For VNi2 (Immm), the biaxial strain in the (100) plane is sought at which the Fermi velocity comes to 3.498 ×10⁵ m/s (within 0.007 ×10⁵ m/s). Calculations with PBEsol in VASP were used for this. Calculations can be carried out at -1.5, -1, -0.5 and 0 % only.

Starting at −0.5 %, the result is 3.454 ×10⁵ m/s. Too low a value is obtained. To find the direction, a further run was made at −1.5 %, with a result of 3.357 ×10⁵ m/s. A linear estimate from the last two runs puts the target at about −0.05 %. The closest setting available, 0 %, was used and gives 3.494 ×10⁵ m/s. The result is close enough to the target of 3.498 ×10⁵ m/s, and three runs were needed in total.